Candidates among crystals of space group P2 for a required band gap

Among 13 crystals of space group P2, a crystal with a band gap of 0.43 eV (tolerance 0.10 eV) is sought. Candidates are calculated one after the other with PBE+D3(BJ) using VASP. The table below lists the candidates together with their mean nearest-neighbour distance, as obtained in earlier calculations.

| candidate | mean nearest-neighbour distance (Å) |
|---|---|
| YTaBr8 | 2.55 |
| ScTaCl8 | 2.34 |
| ScTa2BiSe8 | 2.59 |
| HfTiF8 | 1.88 |
| TaInCl8 | 2.34 |
| TiSnI8 | 2.74 |
| TaGaCl8 | 2.24 |
| TaSbCl8 | 2.37 |
| HfTiBr6Cl2 | 2.45 |
| VSbBr8 | 2.48 |
| TaAsCl8 | 2.31 |
| HfTiBr8 | 2.48 |
| LaTaCl8 | 2.43 |

Among crystals of space group P2, those with a larger mean nearest-neighbour distance have mostly been found to have a smaller band gap. The choice is guided accordingly.

The first crystal calculated is HfTiF8, with a band gap of 4.63 eV.

Since the result is too high, a larger mean nearest-neighbour distance is required. The candidate YTaBr8 (2.55 Å) gives 1.41 eV.

As the value lies above the target, TiSnI8 is selected, having a larger mean nearest-neighbour distance of 2.74 Å. It gives 0.47 eV.

The search is ended here, since this crystal is the one sought. It was found after three runs.